Question: at which pressure does the minimum direct gap of Al5AgS8 (F-43m) reach 1.98 eV, within 0.02 eV? Calculations with mBJ in VASP answer it. Relaxation of the structures was done earlier, with PBE. Runs are available only at 0, 3, 6, 9 and 12 GPa.

Run 1 at 12 GPa gives 2.23 eV.
First run: extreme setting, value too high. Remaining settings lie on one side. Run at 6 GPa gives 2.12 eV.
A straight line through the two latest runs meets the target at about −1.6 GPa. At 0 GPa, the nearest setting, the run gives 1.94 eV.
Since the target falls between the runs at 0 GPa and 6 GPa, 3 GPa is tried next. It gives 2.04 eV.
No available setting hits 1.98 eV. Between 0 GPa and 3 GPa the result crosses the target, but both ends fall outside the tolerance. Nearest: 0 GPa, 1.94 eV. Straight-line estimate: about 1.2 GPa.

The runs above are collected in the following table, oldest first.

| pressure (GPa) | minimum direct gap (eV) |
|---|---|
| 12 | 2.23 |
| 6 | 2.12 |
| 0 | 1.94 |
| 3 | 2.04 |